Task: find the biaxial strain in its plane at which the maximum zone-centre phonon frequency without LO shift of GaSe (single layer) reaches 296 cm⁻¹, within 1 cm⁻¹. Each run calculates the maximum zone-centre phonon frequency without LO shift with PBEsol in GPAW 26.7.0. Each run must use one of the following settings: 0, +1, +2 and +4 %.

Starting at +1 %, the result is 308 cm⁻¹. To find the direction from a result that is too high, a second run is made at 0 %, giving 313 cm⁻¹. A straight line through the last two runs reaches the target at about +3.4 %. The nearest available setting, +4 %, gives 296 cm⁻¹. With this result inside the tolerance, the search for 296 cm⁻¹ is complete.